# Finding the right volume per atom among crystals that contain calcium

To find which of 11 crystals that contain calcium reached a volume per atom of 15.2 Å³, within 0.8 Å³, candidates were calculated singly with PBE in Quantum ESPRESSO 7.5.

The mean atomic mass was already known for every candidate, as the table below lists.

| candidate | structure | mean atomic mass (u) |
|---|---|---|
| CaHfAl2O6 | Imm2 | 36.85 |
| Ca2TeSe | P4/mmm | 71.68 |
| Ca3In | Fm-3m | 58.76 |
| Ca2TaAlO6 | P4/mmm | 38.41 |
| Ca2VRhO6 | P4/mmm | 33.00 |
| CsCaBr3 | cubic perovskite | 82.54 |
| Ca2ScTaO6 | P4/mmm | 40.21 |
| Ba2CaZr3O9 | Amm2 | 48.83 |
| BaCaO2 | P4/mmm | 52.35 |
| CaS | P6_3/mmc | 36.07 |
| Ca6Sb2AsN | Fm-3m | 57.29 |

For crystals that contain calcium, earlier results suggested that a higher mean atomic mass usually meant a larger volume per atom, so the search followed that lead. The first candidate was CaHfAl2O6, with a volume per atom of 10.2 Å³. With the result too low, the next pick was Ca2ScTaO6, whose mean atomic mass was higher at 40.21 u. It gave 13.1 Å³. The result fell short, so a crystal with a higher mean atomic mass came next. Ba2CaZr3O9, at 48.83 u, gave 14.9 Å³. This crystal met the target, and the search ended there.